The target is an in-plane stress of 1.407 GPa for LaZnPO (P4/nmm), with a tolerance of 0.200 GPa. The biaxial strain in the (100) plane is varied between runs, each calculated with PBE in VASP. At settings other than -1, -0.5, +0.5 and +1 %, no runs could be done.

The calculation at -1 % serves as a starting point and gives -1.623 GPa. The current result is too low, and more stretching needs more tensile stress. This fixes the side on which the next setting is chosen. At +0.5 % the calculation gives 0.762 GPa. A straight line through the last two runs reaches the target at about +0.91 %. The nearest available setting is +1 %, which gives 1.491 GPa. The result therefore agrees with the target of 1.407 GPa within the tolerance, and no further run is needed.